At which pressure does the volume per atom of Mg2SeS (P3m1) reach 23.30 Å³, within 0.10 Å³? To answer this, we ran PBE calculations in Quantum ESPRESSO. The available runs cover 0, 2, 4 and 6 GPa, and nothing in between or beyond.

We start at 0 GPa, which gives 24.95 Å³. So far the result is too high. We know that pressure lowers the volume per atom, so the search moves to 2 GPa. That run gives 24.04 Å³. A straight line through the last two runs reaches the target at about 3.6 GPa. The nearest available setting is 4 GPa, which gives 23.26 Å³. This lands within the tolerance around the target of 23.30 Å³, so no further runs are needed.